Which of these 13 crystals that contain indium has a formation energy of −0.7058 eV/atom, within 0.0700 eV/atom? The formation energy is calculated for one candidate at a time with TPSS in VASP. Here is the mean nearest-neighbour distance of each candidate, from earlier calculations.

```
candidate,mean nearest-neighbour distance (Å)
InPS4 (I-4),2.13
YInN2 (R3m),2.21
Al2In3BN6 (P31m),1.83
V2In (I4/mmm),2.62
LiInO2 (I4_1/amd),2.19
In2Si2O7 (C2/m),1.73
Nb3In (Pm-3n),2.73
GaInS3 (Cc),2.30
AlGaIn2N4 (Pm),1.97
InAlN2 (R3m),1.96
Al5InN6 (P3m1),1.91
InAs (zinc blende),2.67
InAuTeSe (P3m1),2.67
```

The choice is guided by earlier results for crystals that contain indium. There, crystals with a larger mean nearest-neighbour distance mostly had a higher formation energy.

For LiInO2, the first candidate, the calculation gives −1.7843 eV/atom. The result is too low. We move to Nb3In, whose mean nearest-neighbour distance is larger at 2.73 Å, and get −0.0062 eV/atom. Drawing a straight line through the last two results, the target should lie near a mean nearest-neighbour distance of 2.52 Å. The closest remaining candidate is V2In (2.62 Å), which gave 0.0333 eV/atom. This time the mean nearest-neighbour distance misled, and the result for V2In moved away from the target. The search goes on. Since the result is too high, we turn to GaInS3, which has a smaller mean nearest-neighbour distance (2.30 Å). It gives −0.6094 eV/atom. By a linear estimate, the target needs a mean nearest-neighbour distance of about 2.25 Å. Among the remaining crystals, YInN2 is closest at 2.21 Å. Its result is −0.6815 eV/atom. This crystal meets the target, and we stop.